We seek the share of Si replaced by Ge at which the refractive index of SiC (wurtzite) equals 2.67 to within 0.01. The calculations use PBEsol as implemented in Quantum ESPRESSO 7.5. Runs are limited to 0, 16.7, 50, 83.3 and 100 %, and no intermediate settings are available.

A first calculation is made at 50 % and gives 2.76. As the result is too high and the direction of change is not yet known, a second calculation follows at 0 %. It yields 2.67. With this, the target of 2.67 is met within the tolerance, and the search stops here.